**Screening crystals of two elements for a target density of states near the Fermi level**

The goal is to find, among 11 crystals of two elements, a crystal with a density of states near the Fermi level of 0.94 states/eV per atom. A deviation of 0.03 states/eV per atom is accepted. The density of states near the Fermi level of each candidate is computed separately with PBEsol in VASP. For each candidate, the volume per atom is already available from earlier calculations. These values are collected in the following table.

```
candidate,structure,volume per atom (Å³)
Co4Ag,C2,11.77
SnC,rock salt,13.35
Co3Cu,P4/mmm,10.62
Cu5Ir3,Cmm2,12.64
NiSi2,fluorite,13.05
ScAl3,Cu3Au type,16.89
Ta2Mo3,R-3m,16.18
NbSi2,Cmcm,14.74
WMo3,C2/m,15.44
CoRu2,P-3m1,12.46
MnN,NiAs type,7.96
```

Among crystals of two elements, a larger volume per atom mostly goes with a lower density of states near the Fermi level. The search uses this rule to choose the next candidate. First, Co4Ag is calculated. The result is 1.02 states/eV per atom. The target is lower than this result. A candidate with a larger volume per atom is therefore chosen. CoRu2, at 12.46 Å³, gives 0.97 states/eV per atom. This matches the target of 0.94 states/eV per atom within the tolerance. It is the crystal that was sought.